# Selecting one of the crystals that contain strontium by its mean nearest-neighbour distance

Among 13 crystals that contain strontium, one is sought whose mean nearest-neighbour distance lies within 0.0500 Å of 2.8749 Å. Each candidate is calculated in turn with MACE-MPA-0 in MACE 0.3.16. For each candidate the mean atomic mass is known in advance. The table gives these values.

```
candidate            mean atomic mass (u)
SrIn2P2 (P6_3/mmc)                  75.84
Sr3ZrHfO7 (I4mm)                    53.71
SrSnSe3 (P6_3mc)                    88.65
SrCaSb4O12 (P-31m)                  44.82
SrC2 (C2/c)                         37.21
SrTi3O6 (P4/mmm)                    32.72
BaSrZrTiO6 (I-4)                    46.00
SrCa2Te3 (C2/c)                     91.76
SrSnO3 (P6_3/mmc)                   50.87
SrPb (Cmcm)                        147.41
SrLaZr2O6 (I-42m)                   50.50
BaSrHfGeO6 (F-43m)                  57.21
BaSr2Ge3O9 (P4/mmm)                 44.96
```

For crystals that contain strontium, previous results show that the mean nearest-neighbour distance is mostly larger where the mean atomic mass is higher. The next candidate is chosen with this in mind.

1. First to be calculated is SrPb, with 3.3241 Å.
2. This is too high, so a crystal with a lower mean atomic mass is taken next: SrCa2Te3, with 91.76 u. It gives 3.2140 Å.
3. Since the value lies above the target, SrIn2P2 is chosen for its lower mean atomic mass of 75.84 u. Its result is 2.7455 Å.
4. Linear estimate from the last two results: a mean atomic mass of about 80.24 u. The closest candidate left is SrSnSe3, at 88.65 u, which gives 2.8472 Å.

This is the crystal that was sought, and the search ends.